# Which biaxial strain in the (0001) plane gives SiC (wurtzite) the volume per atom we want?

The task is to find the biaxial strain in the (0001) plane at which SiC (wurtzite) has a volume per atom of 10.477 Å³, within 0.020 Å³. I use PBE in SIESTA 5.4.2 for the calculations. You can choose among -0.75, 0, +0.75 and +1.5 %, since these are the settings at which runs can be done.

I begin with 0 %, which yields 10.623 Å³. With the value too high, I look at what we know: stretching a crystal usually gives it more volume. This points me to -0.75 %, and that run gives 10.479 Å³. That is close enough to 10.477 Å³, and the search ends.